The c-axis lattice thermal conductivity at 300 K of ScInN2 (R-3m) as a function of pressure, with a search for a target value

Using PBEsol in Quantum ESPRESSO 7.5, I searched for the pressure that gives ScInN2 (R-3m) a c-axis lattice thermal conductivity at 300 K of 10.9 W/(m K), within 0.2 W/(m K). Only the settings 0, 2, 4 and 8 GPa can be calculated here.

The run at 8 GPa comes first and gives 15.4 W/(m K). At the extreme setting used first, the computed value is too high. The remaining settings lie on a single side, and 4 GPa is taken next. It gives 13.1 W/(m K). A linear estimate from the last two runs puts the target near 0.2 GPa, so I run at 0 GPa, the closest available setting. It gives 10.9 W/(m K). This meets the target: at 0 GPa the value is 10.9 W/(m K), after three runs.